Target volume per atom of TiTaVGe3 (Imm2): search over pressure

Which pressure gives TiTaVGe3 (Imm2) a volume per atom of 15.785 Å³, within 0.070 Å³? This is determined with MACE-MPA-0 in MACE 0.3.16. Runs are possible only at the following settings: 0, 5, 10 and 15 GPa.

The first run, at 15 GPa, gives 15.386 Å³. The value so far is too low. Since pressure lowers the volume per atom, the next run uses 5 GPa, which gives 16.225 Å³. Taking the last two runs as a straight line, the target falls at about 10.2 GPa. The closest setting available, 10 GPa, yields 15.779 Å³. This is within the tolerance. The search is complete after three runs.